## The mean nearest-neighbour distance of crystals that contain germanium and the choice of a suitable crystal

Among 11 crystals that contain germanium, one is sought whose mean nearest-neighbour distance equals 2.54 Å within 0.05 Å. The candidates are calculated one after the other with r2SCAN+D3(BJ)-ATM in the unnamed plane-wave code. The candidates are listed below together with their known mean atomic mass.

| candidate | mean atomic mass (u) |
|---|---|
| Cs4GeSnI12 (R-3m) | 124.77 |
| SiGeO4 (P1) | 27.45 |
| MgGeP2 (I-42d) | 39.72 |
| Cs4GeSnI7Cl5 (P1) | 99.36 |
| SiGeN2O (P2_1) | 28.95 |
| Ti2SiGeO8 (I-4m2) | 27.04 |
| Cd2GeSnAs4 (I-4) | 89.48 |
| Ga2SiGeO7 (Cm) | 32.01 |
| Si4GeSnO12 (C2) | 27.54 |
| TiWSi2Ge2 (F222) | 72.19 |
| ZrHfTiGeO8 (I-4) | 43.18 |

The choice is guided by earlier results for crystals that contain germanium: where the mean atomic mass is higher, the mean nearest-neighbour distance is mostly larger as well.

Starting with SiGeO4, the calculated mean nearest-neighbour distance is 1.65 Å. To raise the result, the search moves to a higher mean atomic mass: TiWSi2Ge2, with 72.19 u, gives 2.54 Å. The search is thus complete: this crystal meets the requirement within the tolerance.